**Screening crystals that contain tungsten for a given formation energy**

To find which of 15 crystals that contain tungsten has a formation energy of −1.645 eV/atom within 0.060 eV/atom, I calculated the candidates one by one with RPBE in VASP. From earlier calculations, I have the following values of mean nearest-neighbour distance for the candidates.

| candidate | structure | mean nearest-neighbour distance (Å) |
|---|---|---|
| Ti2NbW3N6 | P3m1 | 2.1848 |
| Ta3WC2 | P3m1 | 2.1822 |
| TaWN2 | Pmm2 | 2.2238 |
| TaW7 | C2/m | 2.7588 |
| WSnO5 | Pmc2_1 | 1.9278 |
| HfWS8 | P422 | 2.2788 |
| NbW7 | C2/m | 2.7609 |
| Ti2Al5W | P4/mmm | 2.7824 |
| HfTi2W3N6 | P3m1 | 2.1939 |
| TiAlW | P-6m2 | 2.6607 |
| W7Mo | C2/m | 2.7542 |
| WMo2TeO12 | P4 | 1.8675 |
| VWCN | R3m | 2.0802 |
| HfWSe8 | P422 | 2.6197 |
| CoW2Si | F-43m | 2.6401 |

Among crystals that contain tungsten, a larger mean nearest-neighbour distance has mostly gone with a higher formation energy in earlier results, and I chose candidates accordingly.

Starting with HfWS8, I obtain −0.363 eV/atom.

The value is above the target. Moving to a smaller mean nearest-neighbour distance, I calculated WSnO5, whose mean nearest-neighbour distance is 1.9278 Å, and found −1.608 eV/atom.

With this result, the crystal meets the target value −1.645 eV/atom, and no further candidates were needed.